The search concerns 10 crystals of space group I-42d, of which one with a band gap of 3.80 eV (within 0.10 eV) is wanted. Each band gap is calculated separately with HSE06 in VASP. Earlier calculations give the following values of the mean nearest-neighbour distance for the candidates.

```
candidate	mean nearest-neighbour distance (Å)
AlAgSe2	2.47
GaCuTe2	2.61
Ga2SiSe	2.43
CdSiSb2	2.65
ZnGeAs2	2.45
ZnBeS2	2.17
Al2GeSe	2.46
GeS2	2.22
ZnSnAs2	2.52
KGaTe2	2.85
```

Among crystals of space group I-42d, a smaller band gap is mostly seen where the mean nearest-neighbour distance is larger, according to earlier results. This guides the selection.

1. Al2GeSe is calculated first and yields 1.84 eV.
2. As the value is too low, ZnBeS2 is calculated next, its mean nearest-neighbour distance being smaller at 2.17 Å. The result is 4.15 eV.
3. Linear estimation from the last two results gives a mean nearest-neighbour distance of about 2.21 Å. The nearest remaining candidate, GeS2 (2.22 Å), is calculated and gives 3.82 eV.

The target is met by this crystal, so no further candidates are examined.